Mean nearest-neighbour distance of Sn (I4_1/amd) as a function of strain along [001] under uniaxial stress

The question is this. At what strain along [001] under uniaxial stress does the mean nearest-neighbour distance of Sn (I4_1/amd) reach 3.0208 Å, within 0.0005 Å? We answer it with PBEsol calculations in VASP 6.6.1. Calculations can be run at -1, -0.5, 0, +0.5 and +1 %, and at no other setting.

A first calculation at 0 % gives 3.0184 Å.

The result lies below the target, and one run gives no direction. So we also run at -1 %, which gives 3.0235 Å.

A linear estimate from the last two points puts the target near -0.47 %. We run at -0.5 %, the closest setting on offer, and get 3.0210 Å.

This meets the target of 3.0208 Å. We stop here.